**Matching a wanted maximum zone-centre phonon frequency without LO shift within a set of crystals that contain zinc**

Using the unnamed code with r2SCAN, we calculate the maximum zone-centre phonon frequency without LO shift of 12 crystals that contain zinc one at a time, until one reaches 274.9 cm⁻¹ within 20.0 cm⁻¹. The table below summarizes the mean nearest-neighbour distance of each candidate, taken from earlier calculations.

| candidate | mean nearest-neighbour distance (Å) |
|---|---|
| ZnCu2GeS4 (I-4) | 2.274 |
| Zn2TeSe (P3m1) | 2.506 |
| ZnSiN2 (R3m) | 1.774 |
| Zn3CdS4 (Pmm2) | 2.360 |
| RbZnF3 (cubic perovskite) | 2.224 |
| MgZnSn2O6 (R3) | 2.033 |
| LiZnGe (P6_3mc) | 2.582 |
| ZnHgS2 (P6_3mc) | 2.388 |
| Ti2ZnGeO6 (R3) | 1.921 |
| ZnGeO3 (R-3) | 1.896 |
| Zn2Hg2TeS3 (P3m1) | 2.458 |
| ZnCdHgTe3 (P3m1) | 2.743 |

For crystals that contain zinc, earlier results suggest a simple trend: the mean nearest-neighbour distance and the maximum zone-centre phonon frequency without LO shift tend to move in opposite directions, so a larger mean nearest-neighbour distance mostly means a lower maximum zone-centre phonon frequency without LO shift. We let this trend guide the search.

For ZnGeO3, the first crystal we calculate, the maximum zone-centre phonon frequency without LO shift is 708.0 cm⁻¹. The result is above the target. We therefore choose a candidate with a larger mean nearest-neighbour distance, namely Zn2Hg2TeS3 at 2.458 Å, and obtain 318.8 cm⁻¹. The last two results give a linear estimate. The target should lie at a mean nearest-neighbour distance of about 2.521 Å. Among those left, Zn2TeSe is closest at 2.506 Å. It yields 208.9 cm⁻¹. So the search ends without a match. Taking the results so far together with the rule that guided the search, the crystal we want should have a mean nearest-neighbour distance between 2.458 Å and 2.506 Å, yet none of the candidates we have not tried falls in that range. The closest we came was Zn2Hg2TeS3, at 318.8 cm⁻¹.